Which of the crystals that contain arsenic meets a target band gap?

Using VASP at the PBE0 level, we calculate the band gap of 9 crystals that contain arsenic one at a time until a value of 2.517 eV, within 0.060 eV, is found. The calculations employ structures relaxed in advance with PBEsol.

The candidates and their known values of the mean atomic mass are given in the following table.

```json
[
  {"candidate": "Ga3In3Sb2As4 (Cm)", "mean atomic mass (u)": 91.40},
  {"candidate": "In4As3P (Pc)", "mean atomic mass (u)": 89.38},
  {"candidate": "In6SbAs4P (Cm)", "mean atomic mass (u)": 95.11},
  {"candidate": "Al3SbAs2 (I-4m2)", "mean atomic mass (u)": 58.76},
  {"candidate": "GaIn2AsP2 (P3m1)", "mean atomic mass (u)": 72.71},
  {"candidate": "GaAlAs2 (P-4m2)", "mean atomic mass (u)": 61.64},
  {"candidate": "Al3AsP2 (Cm)", "mean atomic mass (u)": 36.30},
  {"candidate": "AlGa4As4N (I-4m2)", "mean atomic mass (u)": 61.96},
  {"candidate": "Al5AsP4 (Cm)", "mean atomic mass (u)": 33.37}
]
```

Earlier results for crystals that contain arsenic indicate that those with a higher mean atomic mass mostly have a smaller band gap, and this trend guides the choice of candidates.

For the first candidate, Al5AsP4, the calculated band gap is 2.688 eV. The result is above the target, so Al3AsP2, with a higher mean atomic mass of 36.30 u, is calculated next and gives 2.841 eV. Contrary to expectation, Al3AsP2 takes the result further from the target. The mean atomic mass is thus not all that matters, and the search proceeds. With the value too high, a higher mean atomic mass is sought, and Al3SbAs2 (58.76 u) is selected. It returns 2.502 eV. Agreement with 2.517 eV is achieved within the tolerance, identifying this crystal as the one sought.